# Picking from crystals of space group Cc by Young's modulus

12 crystals of space group Cc. Looking for a Young's modulus of 75.9 GPa (within 5.0 GPa). One calculation per candidate, PET-OMat-S in UPET.

Each candidate already has a calculated mean nearest-neighbour distance. The values are below.

| candidate | mean nearest-neighbour distance (Å) |
|---|---|
| AlInBSb3 | 2.4710 |
| Na3BSe2S | 2.3219 |
| Cd3TeSeS | 2.6442 |
| AlAgSeS | 2.3836 |
| CdAgAsS3 | 2.3801 |
| ZnSiAsP | 2.3290 |
| ZnCdHgTe3 | 2.7451 |
| Al3As2P | 2.4193 |
| In2AuSb3 | 2.7483 |
| LiPSe2 | 2.3902 |
| Ge2SnN4 | 1.8812 |
| WSnO5 | 1.9134 |

For crystals of space group Cc, a larger mean nearest-neighbour distance mostly goes with a lower Young's modulus. That is from earlier results. We use it to pick the next candidate.

1. Run 1 is Ge2SnN4. Its Young's modulus comes out at 187.2 GPa.
2. Too high. Next comes AlInBSb3, whose mean nearest-neighbour distance is larger at 2.4710 Å. Its result is 74.6 GPa.

This is the crystal we were looking for. The search ends.